# Screening of crystals that contain potassium for a target formation energy

Among 15 crystals that contain potassium, the aim was to find one with a formation energy of -2.5547 eV/atom within 0.1000 eV/atom. The formation energy was calculated for one candidate at a time with SevenNet-0 in SevenNet 0.13.0.

For each candidate, the mean nearest-neighbour distance was already available from earlier calculations and is listed here.

| candidate | structure | mean nearest-neighbour distance (Å) |
|---|---|---|
| KGeI2Br | P4/mmm | 3.0876 |
| KAlTe2 | P3m1 | 2.7749 |
| KMnH3 | cubic perovskite | 2.0814 |
| K2PbO3 | Cmcm | 2.2974 |
| KLaSi2O6 | Pmn2_1 | 1.7815 |
| KLaHf2O6 | Pmm2 | 2.1950 |
| K2Si2Sn2O7 | P-3m1 | 1.9224 |
| KBiO3 | R-3c | 2.2654 |
| KInPt | half-Heusler | 3.0071 |
| KLaZrSnO6 | I4/mmm | 2.2201 |
| KLiNb2O6 | R3 | 2.0017 |
| K5NaTe3 | P-62m | 3.3083 |
| KYCuO3 | Imm2 | 2.0912 |
| KLiTa2O6 | R3 | 2.0274 |
| K3LaI6 | Fm-3m | 3.4499 |

Candidates were selected using the trend found earlier for crystals that contain potassium: a larger mean nearest-neighbour distance mostly came with a higher formation energy.

A first calculation for K3LaI6 yielded a formation energy of -1.5624 eV/atom. As the last result was too high, the search moved to a smaller mean nearest-neighbour distance and took KInPt (3.0071 Å), giving -0.1466 eV/atom. With KInPt, the value departed from the target, contrary to the guide. Since the mean nearest-neighbour distance was evidently not the only influence, more candidates were tried. Since the value exceeded the target, the next candidate had a smaller mean nearest-neighbour distance. This was KLaSi2O6 (1.7815 Å), which gave -2.5784 eV/atom. This value agreed with the target of -2.5547 eV/atom within the tolerance, and the crystal was taken as the one sought.